## Finding the pressure at which GaAlAs2 (P3m1) reaches a given band gap

We want to find the pressure that brings the band gap of GaAlAs2 (P3m1) to 0.89 eV, with a tolerance of 0.02 eV, using WC calculations in FLEUR MaX-R8.1. Before these calculations, the structures were relaxed with PBEsol, a different method. Only the settings 0, 2, 4 and 8 GPa are open to calculation, so the search proceeds over this list alone.

A first calculation at 8 GPa yields 1.05 eV.

The value from the first run, made at an extreme setting, is too high. Because no setting lies further out on that side, the search must turn toward the others, and the next run, with 4 GPa, gives 0.88 eV.

The result is within the tolerance of the target, so we stop here, having made two runs.